Among 16 crystals that contain indium, the aim is an effective electron mass of 0.21 mₑ (tolerance 0.02 mₑ). Candidates are calculated one by one using PBEsol in Quantum ESPRESSO.

Earlier calculations give the minimum direct gap of each candidate:

\begin{tabular}{lrr}
\hline
candidate & structure & minimum direct gap (eV) \\
\hline
In5Cl9 & R-3c & 2.609 \\
Ga3InCd2O8 & R-3m & 1.428 \\
ScAl2InN4 & Pm & 2.306 \\
Y5InN6 & P2/m & 0.558 \\
Y2ScInN4 & P4mm & 0.340 \\
InPO4 & Pnma & 3.062 \\
Sc2AlInN4 & R-3m & 2.038 \\
BaAlInO4 & R3m & 2.161 \\
GaIn3O6 & R32 & 1.435 \\
In5BP6 & Cm & 0.569 \\
Y2Sc2InN5 & C2/m & 1.214 \\
ScGaIn2O6 & R3 & 2.564 \\
AlIn4N5 & I4/mmm & 1.077 \\
AlGaIn4P6 & Cm & 0.955 \\
InTl2I3 & Cmmm & 1.226 \\
Al3InSb2As2 & Pmm2 & 0.384 \\
\hline
\end{tabular}

For crystals that contain indium, a larger effective electron mass has mostly been found together with a larger minimum direct gap, and the selection relies on this. Starting with Sc2AlInN4, we obtain an effective electron mass of 0.53 mₑ. To lower the result, the search moves to a smaller minimum direct gap with Y2ScInN4 (0.340 eV), which gives 0.21 mₑ. This crystal meets the target of 0.21 mₑ within the tolerance, so the search stops here.